Calculations with MACE-MPA-0+D3(BJ) in MACE are used to find, among 12 crystals that contain titanium, a crystal whose maximum zone-centre phonon frequency without LO shift equals 575.7 cm⁻¹ to within 20.0 cm⁻¹. Only one candidate is calculated at a time. The mean nearest-neighbour distance of each candidate, known from earlier calculations, is listed in the following table.

```json
[
  {"candidate": "TiBrN", "structure": "Pmmn", "mean nearest-neighbour distance (Å)": 2.198},
  {"candidate": "ZrTi2Pb3O9", "structure": "P4/mmm", "mean nearest-neighbour distance (Å)": 2.142},
  {"candidate": "KHfTiBiO6", "structure": "F-43m", "mean nearest-neighbour distance (Å)": 2.134},
  {"candidate": "HfTiAs2Br2", "structure": "Pm", "mean nearest-neighbour distance (Å)": 2.608},
  {"candidate": "Ti2Pt2SiGe", "structure": "R3m", "mean nearest-neighbour distance (Å)": 2.526},
  {"candidate": "NaLaTi2O6", "structure": "P4/mmm", "mean nearest-neighbour distance (Å)": 2.087},
  {"candidate": "TiSn2Pb3O9", "structure": "Pm", "mean nearest-neighbour distance (Å)": 2.074},
  {"candidate": "SrY2TiO6", "structure": "R32", "mean nearest-neighbour distance (Å)": 2.040},
  {"candidate": "TiS5", "structure": "Cmcm", "mean nearest-neighbour distance (Å)": 2.247},
  {"candidate": "Sr2TiPbO6", "structure": "Fm-3m", "mean nearest-neighbour distance (Å)": 2.155},
  {"candidate": "SrTiO3", "structure": "P4mm", "mean nearest-neighbour distance (Å)": 2.083},
  {"candidate": "CaTi2SnO6", "structure": "P4/mmm", "mean nearest-neighbour distance (Å)": 2.107}
]
```

Among crystals that contain titanium, earlier results indicate that the maximum zone-centre phonon frequency without LO shift is mostly lower where the mean nearest-neighbour distance is larger. This trend was used in selecting candidates.

The calculation for Sr2TiPbO6, chosen as the first candidate, gives 774.2 cm⁻¹. With the result above the target, TiS5 is selected next for its larger mean nearest-neighbour distance of 2.247 Å. This yields 525.6 cm⁻¹. The straight line through the latest two results reaches the target near a mean nearest-neighbour distance of 2.228 Å. TiBrN, whose mean nearest-neighbour distance of 2.198 Å is the closest of the remaining candidates, is calculated next and gives 585.9 cm⁻¹. As this value lies within the tolerance of the target, the search among the crystals was concluded with this candidate.